**Tuning the mean nearest-neighbour distance of SnC (zinc blende) by share of Sn replaced by Si**

SnC (zinc blende), mean nearest-neighbour distance. Want 1.9868 Å, within 0.0100 Å. Will scan share of Sn replaced by Si. r2SCAN calculations in GPAW 26.7.0. The available settings are 0, 25, 50, 75 and 100 %. Nothing in between can be run.

First calculation at 100 % gives 1.8903 Å.

The value from the first run was too low. That run was already at an end of the available settings. So the search moves to the one side left. Next is 50 %, with 1.9856 Å. That is within the tolerance. We stop here.